Transverse strain of HfSi2GeSn2N8 (Cm) as a function of strain along [001] under uniaxial stress

Search over strain along [001] under uniaxial stress for HfSi2GeSn2N8 (Cm). Target transverse strain: 0.40 % ± 0.04 %. Method SevenNet-0+D3(BJ), program SevenNet 0.13.0. The grid of settings is fixed at -1.6, -0.8, +0.8 and +1.6 %, so every run has to use one of these.

The first calculation, at +0.8 %, returns −0.19 %. Current result: too low. Because a crystal that is stretched in one direction usually shrinks across it, −0.8 % is the setting to try next. The run gives 0.19 %. Straight-line estimate: −1.68 %. Next run at −1.6 %, the nearest available, returns 0.39 %. That meets the target of 0.40 % within tolerance. Search closed after three runs.